Which of 8 films that contain silicon has an ionisation energy of 8.50 eV, to within 0.20 eV? The ionisation energy is calculated for one candidate at a time, with LDA in GPAW 26.7.0. Before these calculations, all structures were relaxed using r2SCAN. The following table gives the band gap for each candidate, as found in earlier calculations.

```
candidate	crystal structure	film	band gap (eV)
SnSiO4(010)	Cmmm	12.9 Å	1.48
SiGeO4(010)	Cmmm	9.2 Å	1.99
ZrSiC2(11-20)	R3m	9.9 Å	0.71
SiO2(100)	P4_12_12	5.0 Å	6.11
SiGe(110)	zinc blende	15.9 Å, H-capped	0.88
TiSi3C4(11-20)	P3m1	6.3 Å	1.05
Mg2Si(111)	antifluorite	11.0 Å	0.49
CdSiTeC(11-20)	R3m	7.8 Å	0.67
```

In earlier results for films that contain silicon, crystals with a larger band gap have usually had a higher ionisation energy. The search makes use of this trend.

The first candidate is ZrSiC2(11-20), whose ionisation energy comes out at 3.88 eV. The value lies below the target, and the next choice is therefore SiO2(100), with a larger band gap of 6.11 eV. Its result is 8.60 eV. This crystal meets the requirement, so no further candidates need to be checked.